Search for a chosen effective electron mass among crystals that contain scandium

The search looks among 9 crystals that contain scandium for one with an effective electron mass of 0.274 mₑ, within 0.010 mₑ. Each candidate is calculated in turn with PBEsol in VASP 6.6.1. Earlier calculations provide the minimum direct gap of all candidates. They are collected in the table below.

| candidate | minimum direct gap (eV) |
|---|---|
| Li2ScRhO4 (P-3m1) | 1.307 |
| LuScAl2O6 (Fm-3m) | 1.789 |
| ScB3N4 (P-43m) | 3.456 |
| Y2ScGaN4 (P2/m) | 0.417 |
| Y2ScGaN4 (C2/m) | 1.271 |
| YScGaN3 (Imm2) | 1.550 |
| Sc3In5N8 (P-4) | 1.458 |
| Y3ScO6 (P-3m1) | 3.317 |
| YScAl2O6 (Fm-3m) | 1.742 |

Earlier results for crystals that contain scandium suggest a rule. A larger minimum direct gap mostly comes with a larger effective electron mass. Candidates were chosen with this in mind.

1. First, LuScAl2O6 is tried. It gives an effective electron mass of 0.637 mₑ.
2. This lies above the target. A smaller minimum direct gap is needed. Y2ScGaN4 (P2/m) has 0.417 eV and gives 0.201 mₑ.
3. The value is too low. The search moves to a larger minimum direct gap. Y2ScGaN4 (C2/m), with 1.271 eV, gives 0.271 mₑ.

This is the crystal that was looked for. No further crystals were checked.